The question is at which biaxial strain in the (0001) plane the strain normal to the plane of Ag2BrCl (R-3m) reaches 4.120 %. A tolerance of 0.400 % is allowed. Calculations with PET-OMat-S in UPET answer it. We can run the calculation at -3, -1.5, +1.5 and +3 %, and at no other setting.

At +1.5 %, the first run yields -2.002 %. The value so far is too low. We know that a crystal that is stretched in a plane usually gets thinner across it. The next setting is therefore -1.5 %. It gives 2.085 %. A straight line through the last two runs reaches the target at about -3.0 %. The nearest available setting is -3 %. It gives 4.130 %. This is within the tolerance. The search ends.